The task was to find a crystal with an effective electron mass of 0.400 mₑ, within 0.020 mₑ, among 9 crystals that contain tantalum. Calculations used PBE in VASP, one crystal after another. A prior relaxation with PBEsol supplied the crystal structures.

Earlier calculations gave the minimum direct gap of each candidate. The table lists them.

```
candidate          minimum direct gap (eV)
KLiTa2O6 (R32)                        2.62
ScTaO4 (C2/m)                         4.15
NaLiTa2O6 (Pmm2)                      2.36
Li2TaNbO6 (P4/m)                      2.40
TaSbO5 (Pm)                           2.07
LaYTa2O8 (C2)                         4.11
Na2TaNbO6 (P4/m)                      2.33
TaSbO5 (Cmcm)                         1.26
CsLiTa2O6 (Fm-3m)                     2.14
```

The choice followed earlier results for crystals that contain tantalum. In these, the effective electron mass was mostly larger where the minimum direct gap was larger.

First came ScTaO4. Its effective electron mass was 0.943 mₑ.

That was too high. So a crystal with a smaller minimum direct gap came next: KLiTa2O6, with 2.62 eV. It gave 0.490 mₑ.

From the last two results, a straight line pointed to a minimum direct gap near 2.32 eV. We took Na2TaNbO6, whose minimum direct gap was 2.33 eV. It gave 0.426 mₑ.

Fitting a straight line to the last two results gave a minimum direct gap of about 2.21 eV. The next run was on CsLiTa2O6, with 2.14 eV. The value was 0.402 mₑ.

CsLiTa2O6 met the target with 0.402 mₑ. We stopped after four runs.